This section looks for a crystal among 10 crystals of space group Im-3m whose shear modulus is 30 GPa, give or take 3 GPa. Candidates are calculated one by one with PET-OMAD-S in UPET.

The table below summarizes what earlier calculations give for the mean nearest-neighbour distance of each candidate.

| candidate | mean nearest-neighbour distance (Å) |
|---|---|
| Te3Se | 3.0609 |
| Sc4AgRh3 | 2.7947 |
| ScZr3Ru4 | 2.7808 |
| Sc4CuRu3 | 2.7477 |
| Sc3ZrRu4 | 2.7514 |
| Y3ScCu4 | 2.9216 |
| Ta7W | 2.8246 |
| Mg3CdAg4 | 2.8467 |
| Al4NiOs3 | 2.5700 |
| Cs4IBr3 | 3.7370 |

Earlier work on crystals of space group Im-3m suggests a helpful rule for them: where the mean nearest-neighbour distance is larger, the shear modulus is mostly lower. This guides the choice. We begin with ScZr3Ru4, whose shear modulus comes out as 80 GPa. The last result is too high, which points to a crystal with a larger mean nearest-neighbour distance. For Y3ScCu4, with 2.9216 Å, we get 35 GPa. With the result above the target, we try Te3Se, whose mean nearest-neighbour distance of 3.0609 Å is larger. Its result is 9 GPa. No untried candidate has a mean nearest-neighbour distance between 2.9216 Å and 3.0609 Å, which is where the results so far and the search rule place the wanted crystal. The search therefore ends here without a hit, with Y3ScCu4 closest at 35 GPa.